### Share of P replaced by As needed for a given mean nearest-neighbour distance in AlP (wurtzite)

The aim is to find the share of P replaced by As at which AlP (wurtzite) has a mean nearest-neighbour distance of 2.4121 Å, within 0.0050 Å. Method: SevenNet-l3i5 in SevenNet. Runs are possible only at the following settings: 0, 16.7, 66.7, 83.3 and 100 %.

At 83.3 % the result is 2.4381 Å.

That is too high, and one run does not show which way to go. A second run at 66.7 % gives 2.4111 Å. This meets the target of 2.4121 Å within the tolerance, and the search ends after two runs.